## The share of Al replaced by Ge at which Al5CuWMo (P4/mmm) attains a given distance to the site's neighbours

At what share of Al replaced by Ge does the distance to the site's neighbours of Al5CuWMo (P4/mmm) come to 2.752 Å, within 0.001 Å? This is settled by calculations with PBEsol in VASP. Runs could be performed at 0, 5, 10 and 20 % and at no other settings.

The first run, at 0 %, gives 2.736 Å. The value from the first run, made at an extreme setting, lies below the target. With the search thus confined to one side, 10 % follows and gives 2.754 Å. The target lies between the results at 0 % and 10 %, so the next run is at 5 %, between them. It gives 2.752 Å. This lies within the tolerance, and the search ends after three runs.